The question is which share of C replaced by B gives TiTa2NbC4 (Cmmm) a lattice parameter b of 8.8436 Å, within 0.0020 Å. It is answered by calculations with PBEsol, carried out in VASP 6.6.1. Calculations are available only at the following settings: 0, 6.25, 12.5 and 25 %.

Starting at 0 %, the result is 8.8134 Å. The first run was made at a setting at one end of the range, and its value was too low, so only settings on one side remain. The next run therefore uses 12.5 %, which gives 8.8428 Å. That is close enough to 8.8436 Å, and no further runs are made. In total two runs were needed.